We seek the strain along [110] under uniaxial stress at which TiCoSb (half-Heusler) has a density of 7.49 g/cm³, to within 0.01 g/cm³, and determine it with r2SCAN calculations in the unnamed plane-wave code. Only a discrete set of settings can be examined here, namely -2.4, -1.2, 0, +1.2 and +2.4 %.

Starting at 0 %, we find 7.57 g/cm³.

It helps here to recall that stretching a crystal usually lowers its density. The value obtained so far is too high, so the next run uses +2.4 %, on the side this indicates, and yields 7.49 g/cm³. At +2.4 % we obtain 7.49 g/cm³, which meets the target of 7.49 g/cm³. The search took two runs.